The biaxial strain in the (001) plane at which GeSnO4 (Pnc2) reaches a given band gap

This part of the data set asks at which biaxial strain in the (001) plane the band gap of GeSnO4 (Pnc2) reaches 4.177 eV, within 0.050 eV. The answer comes from calculations with PBE0@PBE in GPAW. All crystal structures in this set come from an earlier relaxation with r2SCAN. Calculations exist at -3, -1.5, 0, +1.5 and +3 %. Settings in between were not run.

The first setting tried is 0 %, and the result is 3.905 eV. That is too low, but one result alone does not tell which way to move. So the next run is at -1.5 %, which gives 4.151 eV. This meets the target of 4.177 eV within the tolerance. The search took two runs in total.